Finding the biaxial strain in the (010) plane that gives AlInSbP (Pmm2) the wanted strain normal to the plane

The goal is a strain normal to the plane of 0.5 %, within 0.1 %, for AlInSbP (Pmm2). The setting to adjust is the biaxial strain in the (010) plane, and each run uses r2SCAN in GPAW. The settings that can be run are -1.5, -0.75, +0.75 and +1.5 %, and nothing in between.

The first run, at +1.5 %, gives −0.9 %. So far the result is too low, and it is known that a crystal that is stretched in a plane usually gets thinner across it. The search therefore continues with +0.75 % and obtains −0.5 %. Continuing in the same direction, a run at −0.75 % yields 0.5 %. This result lies within the tolerance, and the search ends here.